Task: find the biaxial strain in the (0001) plane at which the mean nearest-neighbour distance of AlCu (WC type) reaches 2.5855 Å, within 0.0010 Å. We answer this with SevenNet-l3i5 calculations in SevenNet. You can run the calculation at 0, +0.8, +1.6 and +2.4 %, but at no other setting.

The search starts at +0.8 %, with a result of 2.5944 Å.

The result is above the target. To find the direction, we run at 0 %. This gives 2.6013 Å.

We draw a straight line through the last two results. It meets the target at about +1.83 %. We run at +1.6 %, the closest setting we have, and get 2.5880 Å.

The last step went the right way, but not far enough. We go further, to +2.4 %. This gives 2.5824 Å.

The target 2.5855 Å lies between the results for +1.6 % and +2.4 %. These two settings are neighbours. Neither result is within the tolerance. The closest is +1.6 %, with 2.5880 Å. A straight line between the two results reaches the target at about +1.96 %.